Target: a mean nearest-neighbour distance of 2.801 Å for CaS (rock salt), with a tolerance of 0.001 Å. We vary the biaxial strain in the (001) plane and calculate each case with PBEsol in Quantum ESPRESSO. The available runs are at 0, +0.8, +1.6 and +2.4 % only.

The first run, at 0 %, gives 2.816 Å. The first run used an end of the available range and gave a value above the target. Only settings on one side remain, so +1.6 % is run next. It gives 2.801 Å. That is inside the tolerance. No further runs are needed.